The goal is to find, among 9 crystals of four elements, one with a band gap of 0.902 eV ± 0.060 eV. Each candidate is calculated with GLLB-SC in GPAW 26.7.0. Before these calculations, all structures had been relaxed with PBE+D3(BJ).

The table below lists the known mean atomic mass for every candidate.

```
candidate   structure  mean atomic mass (u)
Zr3HfSe7S        P3m1                  86.4
BiSb3Te5S          Cm                 124.4
ZrP2H2O6        P-3m1                  22.8
Sb2IBrO2         P4mm                  80.4
WMo2Se3S3          Cm                  78.8
GeSn3Se4S4       P3m1                  72.7
ScNbP2Br2          Pm                  59.9
YBiTeO2          I4mm                  91.5
HfPt2SnS8        C2/m                  78.7
```

Previous results for crystals of four elements show mean atomic mass and band gap moving in opposite directions in most cases, with a higher mean atomic mass usually paired with a smaller band gap. This guides the selection.

1. For Sb2IBrO2, the first candidate, the calculated band gap is 2.368 eV.
2. Too high. The next candidate, YBiTeO2, has a higher mean atomic mass of 91.5 u and gives 2.001 eV.
3. That is too high, so a crystal with a higher mean atomic mass comes next: BiSb3Te5S, with a mean atomic mass of 124.4 u. It gives 0.181 eV.

No untried candidate has a mean atomic mass between 91.5 u and 124.4 u, which is where the results and the search rule place the wanted crystal. The search therefore stops after three runs. Of all results, the one for BiSb3Te5S came closest, at 0.181 eV.